# Target mean nearest-neighbour distance for GaInCu2O4 (P-3m1) and the strain along [0001] under uniaxial stress that gets there

Aim: find the strain along [0001] under uniaxial stress at which GaInCu2O4 (P-3m1) has a mean nearest-neighbour distance of 1.9120 Å, within 0.0020 Å. The runs use MACE-MPA-0 in MACE 0.3.16. Worth bearing in mind that runs are limited to -2, -1, 0, +1 and +2 %.

First run at 0 %: 1.9262 Å. -1 % was chosen next because stretching a crystal usually moves its atoms apart and the last value was too high. It comes out at 1.9168 Å. The change was in the right direction but too small, so -2 %, further along, is tried next. It gives 1.9077 Å. No setting hits the target. -2 % and -1 % are neighbours and 1.9120 Å lies between their results, but neither is within the tolerance. Closest is -2 % at 1.9077 Å. A straight line between the two reaches 1.9120 Å at about -1.5 %.